### Tuning the work function of Au (fcc) by varying the thickness of a film with (111) faces

This section finds the thickness of a film with (111) faces that gives Au (fcc) a work function of 5.26 eV, within 0.01 eV. All runs used rSCAN as implemented in GPAW 26.7.0. The crystal structures had been relaxed beforehand with LDA. Only 4.7, 7, 9.3 and 11.7 Å are available as settings for the runs.

A first calculation at 4.7 Å yields 5.49 eV. The first run, at one end of the range of settings, gave a value above the target. All remaining settings lay on one side of it. We therefore ran 7 Å next, which gave 5.30 eV. The target was not yet reached, so we went on to 9.3 Å. It gives 5.28 eV. We went further in the same direction, to 11.7 Å. This gives 5.26 eV. This is within the tolerance, and the search ends.